Among 13 films with (11-20) faces, the one with an ionisation energy of 5.731 eV is to be found, to within 0.070 eV. The candidates are calculated one at a time in the unnamed code with PBEsol. For each candidate, the band gap has been calculated before. The values are as follows.

| candidate | crystal structure | film | band gap (eV) |
|---|---|---|---|
| Sc3AlN4(11-20) | R-3m | 6.2 Å | 1.031 |
| Ga2AsP(11-20) | P3m1 | 5.9 Å | 0.855 |
| ZnInAsSe(11-20) | R3m | 12.5 Å | 0.998 |
| In3AsPN(11-20) | P3m1 | 6.0 Å | 0.506 |
| In3P2N(11-20) | P3m1 | 7.9 Å | 0.748 |
| Ga5As3P2(11-20) | R3m | 5.9 Å | 0.210 |
| MgCdS2(11-20) | P3m1 | 8.1 Å | 2.490 |
| Ga5AsP4(11-20) | R3m | 7.8 Å | 1.065 |
| GaIn2Sb3(11-20) | P3m1 | 9.0 Å | 0.643 |
| InF3(11-20) | R-3c | 13.5 Å | 2.856 |
| In5P3N2(11-20) | R3m | 7.8 Å | 0.701 |
| Al2In2P3N(11-20) | P3m1 | 5.8 Å | 1.079 |
| GaCdSbSe(11-20) | R3m | 6.5 Å | 0.820 |

Among films with (11-20) faces, a larger band gap has mostly been found together with a higher ionisation energy in earlier results. The search is guided by this rule.

1. The search is started with In3AsPN(11-20). Its ionisation energy comes out as 5.014 eV.
2. This result is too low, so a crystal with a larger band gap is chosen next: ZnInAsSe(11-20), whose band gap is 0.998 eV. It gives 5.208 eV.
3. A straight line through the last two results puts the target at a band gap of about 2.324 eV. Of the remaining candidates, MgCdS2(11-20) comes nearest, with 2.490 eV, and gives 6.363 eV.
4. The value is too high. The next candidate is therefore Al2In2P3N(11-20), whose band gap of 1.079 eV is smaller, and 5.420 eV is found for it.

Here a search is seen to end without a result. The guiding rule and the values obtained so far suggest that the wanted band gap lies between 1.079 eV and 2.490 eV. However, no remaining candidate has a band gap in this window, so no further run is made. The closest value, 5.420 eV, belongs to Al2In2P3N(11-20).